## A target density of states near the Fermi level among films that contain tantalum

Which of 12 films that contain tantalum has a density of states near the Fermi level of 1.284 states/eV per atom, within 0.040 states/eV per atom? We calculate the density of states near the Fermi level for one candidate at a time with PBEsol in the unnamed code. Earlier calculations give the mean nearest-neighbour distance for every candidate. These values are collected in the following table.

<table>
<tr><th>candidate</th><th>crystal structure</th><th>film</th><th>mean nearest-neighbour distance (Å)</th></tr>
<tr><td>Ti2TaSi3(010)</td><td>–</td><td>12 Å, Ta at the surface</td><td>2.623</td></tr>
<tr><td>TaVC2(110)</td><td>P4/mmm</td><td>4.3 Å</td><td>2.055</td></tr>
<tr><td>TaWMoP3(010)</td><td>Amm2</td><td>6.5 Å</td><td>2.449</td></tr>
<tr><td>TaVB4(10-11)</td><td>–</td><td>8 Å, Ta at the surface</td><td>1.877</td></tr>
<tr><td>TaMo2(100)</td><td>Fmmm</td><td>6.3 Å</td><td>2.583</td></tr>
<tr><td>Ta3Mo9C4N8(10-10)</td><td>–</td><td>7 Å, C at the surface</td><td>2.102</td></tr>
<tr><td>TaMo3N4(10-10)</td><td>P-3m1</td><td>9.9 Å</td><td>2.119</td></tr>
<tr><td>Ta2Nb3CN4(110)</td><td>I4/mmm</td><td>8.8 Å</td><td>2.146</td></tr>
<tr><td>Ti3Ta2Mo5(010)</td><td>–</td><td>12 Å, Ta at the surface</td><td>2.680</td></tr>
<tr><td>Ta2C(11-20)</td><td>–</td><td>8 Å, Ta at the surface</td><td>2.100</td></tr>
<tr><td>Ta6Nb(10-11)</td><td>R-3</td><td>8.2 Å</td><td>2.708</td></tr>
<tr><td>TaSi3Ge2C2(11-20)</td><td>P3m1</td><td>6.7 Å</td><td>2.025</td></tr>
</table>

The search is guided by earlier results for films that contain tantalum: where the mean nearest-neighbour distance is larger, the density of states near the Fermi level is mostly higher too.

The first candidate is Ti2TaSi3(010). Its density of states near the Fermi level comes out as 0.659 states/eV per atom. We need a higher value and therefore a larger mean nearest-neighbour distance. The next candidate, Ta6Nb(10-11) (2.708 Å), yields 1.282 states/eV per atom. This crystal meets the target of 1.284 states/eV per atom, and the search stops here.